**Si3N4 (I-43d): finding the share of Si replaced by Ge that gives the wanted electronic permittivity**

Here we look for a share of Si replaced by Ge that brings the electronic permittivity of Si3N4 (I-43d) to 5.57. The tolerance is 0.05. The runs use PBEsol in the unnamed code. Keep the available settings in mind. They are 0, 16.7, 66.7, 83.3 and 100 %, and nothing in between.

The first try is at 0 %, and it gives 4.74. The first run sat at one end of the settings, and the value was too low. There is nowhere to go but the other way. So the next run uses 66.7 %, which gives 5.41.

The linear estimate from the last two runs is about 83 %. The nearest setting is 83.3 %. There we get 5.60. This is close enough to the target of 5.57, and we stop after three runs.